This entry searches 16 crystals of space group R3c for one with a minimum optical phonon frequency of 41.3 cm⁻¹, within 6.0 cm⁻¹. Candidates are calculated one by one with PBEsol in Quantum ESPRESSO 7.5. From earlier calculations, the candidates have the following values of mean nearest-neighbour distance.

```
candidate	mean nearest-neighbour distance (Å)
NaTaS3	2.4084
LiTaO3	1.9442
ScBiO3	2.1044
HfZnO3	1.9999
AlInO3	1.9335
NaNbSe3	2.5178
ScInO3	2.0695
Au3AsS3	2.3135
LiTaSe3	2.4859
ZrZnO3	2.0079
ScAlO3	1.9100
AlInS3	2.4191
AlGaO3	1.8831
NaTaSe3	2.5282
NaNbO3	1.9986
LiNbO3	1.9168
```

For crystals of space group R3c, earlier results indicate that the minimum optical phonon frequency is mostly lower where the mean nearest-neighbour distance is larger. The search uses this to decide which candidate to try. First candidate: AlInS3, with 86.1 cm⁻¹. Too high. Next is a crystal with a larger mean nearest-neighbour distance, NaTaSe3 at 2.5282 Å. Result: 28.7 cm⁻¹. A straight line through the last two points meets the target near a mean nearest-neighbour distance of 2.5043 Å. Among those left, NaNbSe3 is nearest with 2.5178 Å. Its result is 15.9 cm⁻¹. For NaNbSe3, the value moved the wrong way. The mean nearest-neighbour distance is not the only factor. The search goes on. To bring the value up, I turned to a crystal with a smaller mean nearest-neighbour distance. That was LiTaSe3, at 2.4859 Å, which gave 44.9 cm⁻¹. That matches 41.3 cm⁻¹. Search done after four runs.